### The ionisation energy of films that contain zinc and the choice of a candidate

Which of 11 films that contain zinc has an ionisation energy of 6.6 eV, within 0.1 eV? The ionisation energy is calculated with PBEsol+D3(BJ) in SIESTA, one candidate at a time. The crystal structures had been relaxed beforehand with a different method, PBEsol.

The table below lists the band gap for each candidate, taken from earlier calculations.

| candidate | crystal structure | film | band gap (eV) |
|---|---|---|---|
| InGaZnO4(11-20) | R3m | 6.6 Å | 1.7 |
| MgZnCd3Te5(11-20) | R3m | 9.0 Å | 1.9 |
| Zn4HgS5(11-20) | R3m | 5.8 Å | 2.3 |
| Mg3ZnO4(010) | C2/m | 7.5 Å | 1.4 |
| ZnCd3Se4(010) | Cm | 10.5 Å | 1.7 |
| ZnSiCS(11-20) | R3m | 8.2 Å | 0.7 |
| ZnCdTe2(11-20) | R3m | 6.6 Å | 1.7 |
| K4ZnAs2(11-20) | R-3m | 14.2 Å | 0.4 |
| ZnSnO3(0001) | R-3 | 4.7 Å | 2.8 |
| Zn3Hg3Te2Se4(100) | – | 11 Å, Te at the surface | 0.7 |
| Zn3Hg3Se4S2(100) | – | 11 Å, S at the surface | 1.2 |

Among films that contain zinc, a larger band gap has in earlier results mostly gone with a higher ionisation energy. The search makes use of this.

The first candidate is InGaZnO4(11-20), whose ionisation energy comes out as 6.4 eV.

As the value is below the target, MgZnCd3Te5(11-20) is tried next, having a larger band gap (1.9 eV). It yields 5.4 eV.

Contrary to expectation, the result for MgZnCd3Te5(11-20) moved away from the target. This shows that the band gap alone is not decisive. The search proceeds. As the value is below the target, ZnSnO3(0001) is tried next, having a larger band gap (2.8 eV). It yields 6.6 eV.

The crystal therefore meets the requirement, and the search stops after three runs.